The goal is to find, among 9 crystals of space group P4mm that contain oxygen, one with a band gap of 1.20 eV ± 0.10 eV. Each candidate is calculated with r2SCAN in VASP. Structures come from an earlier relaxation with LDA.

Known values of the mean atomic mass for the candidates:

```
candidate,mean atomic mass (u)
CrWO6,41
ZrSnPb2O6,72
WSeO6,45
Sr2TiSnO6,44
Ba2TiSnO6,54
WTeO6,51
WMoO6,47
BaCaHf2O6,63
Sr2HfTiO6,50
```

In earlier results for crystals of space group P4mm that contain oxygen, the band gap is mostly larger where the mean atomic mass is higher. The search relies on this within these crystals. We start with WSeO6. Its band gap comes out as 0.22 eV. The result is below the target. We move to a higher mean atomic mass and try WTeO6 (51 u), which gives 1.15 eV. This crystal meets the target of 1.20 eV within tolerance, so the search stops.